I ask which of 10 crystals of three elements has a density of 5.879 g/cm³, within 0.200 g/cm³, and calculate the density one candidate at a time with PBE in Quantum ESPRESSO 7.5.

The following table lists the mean atomic mass of all candidates, which is known beforehand.

| candidate | structure | mean atomic mass (u) |
|---|---|---|
| ZnCdO2 | R3m | 52.45 |
| Mn2FeIr | Heusler | 89.49 |
| Sc3AlN4 | R-3m | 27.23 |
| K3Co2Cl7 | I4/mmm | 40.28 |
| TiTaC2 | R3m | 63.21 |
| Zr2Fe3Ge | P6_3/mmc | 70.44 |
| Zr2SiN4 | Cc | 38.08 |
| YNbSi4 | Amm2 | 49.03 |
| CsAu2I3 | Cmcm | 151.26 |
| Li2AlAg | F-43m | 37.18 |

In earlier results for crystals of three elements, candidates with a higher mean atomic mass mostly showed a higher density. I choose the next candidate accordingly.

1. Sc3AlN4 is calculated first and gives 4.212 g/cm³.
2. The result falls short of the target. I therefore choose YNbSi4, whose mean atomic mass is higher at 49.03 u, and obtain 4.705 g/cm³.
3. From a linear estimate based on the last two results, I expect the target near a mean atomic mass of 100.94 u. The nearest remaining candidate is Mn2FeIr, at 89.49 u, which yields 11.748 g/cm³.
4. The last two results, joined by a straight line, place the target at a mean atomic mass of roughly 55.77 u. I take ZnCdO2, whose mean atomic mass of 52.45 u is closest, and obtain 5.991 g/cm³.

The value agrees with 5.879 g/cm³ within the tolerance, so this crystal is the answer to the search.